# Which biaxial strain in its plane gives Bi2Sb4Te6Se3 (single layer) the wanted band gap

The task is to find the biaxial strain in its plane that brings the band gap of Bi2Sb4Te6Se3 (single layer) to 0.532 eV within 0.020 eV. I use PBEsol in VASP 6.6.1 for each run. I did not relax the structures again, as this had been done beforehand with PBE. Only the following settings can be computed: 0, +1, +2 and +4 %.

My first calculation is at 0 %, and the result is 0.620 eV. Starting from the extreme setting gave a value that is too high, so I move inward to +1 %. The result is 0.521 eV. This satisfies the tolerance, so no further run is needed. Interpolating between the runs, I would expect exactly 0.532 eV at about +0.89 %.